Which of the films that contain oxygen has the wanted electron affinity

Calculations in SIESTA with vdW-DF-cx give the electron affinity of one candidate at a time. The search covers 8 films that contain oxygen. The target is 4.588 eV, within 0.100 eV. Before these calculations, the crystal structures had been relaxed with another method, PBE.

From earlier calculations, we already have the band gap for each candidate:

| candidate | crystal structure | film | band gap (eV) |
|---|---|---|---|
| Si2N2O(010) | Cmc2_1 | 5.5 Å | 2.52 |
| Ta2O5(010) | Cmmm | 19.7 Å | 0.82 |
| GeSnO4(100) | Cmmm | 9.8 Å | 0.46 |
| SiGeO4(001) | P2_1/c | 9.4 Å | 2.47 |
| BaSrO2(11-20) | R-3m | 9.6 Å | 1.73 |
| Y2Si2O7(110) | C2/m | 10.8 Å | 4.33 |
| Zr5Se2O8(001) | – | 14 Å, Se at the surface | 1.57 |
| MgZn4CdO6(010) | Cm | 10.0 Å | 1.45 |

The choice is guided by earlier results. In films that contain oxygen, a larger band gap mostly comes with a smaller electron affinity. First up: MgZn4CdO6(010), with an electron affinity of 4.944 eV. The value is above the target. Next is Zr5Se2O8(001), with a larger band gap of 1.57 eV. It gives 4.597 eV. It meets the tolerance. This crystal is the answer, found after two runs.